Using PBE+D3(BJ) in VASP, I looked for the biaxial strain in the (0001) plane at which the in-plane stress of Ta2WMoSe8 (P3m1) equals 3.16 GPa to within 0.70 GPa. I could only run the calculations at -3, -1.5, +1.5 and +3 %, so the answer has to come from those settings.

I started at +3 % and got 5.86 GPa.

So far the value was too high. It is well established that more stretching needs more tensile stress, so the next setting to try was -1.5 %, and it gave -3.40 GPa.

Drawing a straight line through the last two results, I expect the target near +1.7 %. I ran the closest available setting, +1.5 %, and got 3.08 GPa.

This falls within the tolerance, and I stopped there.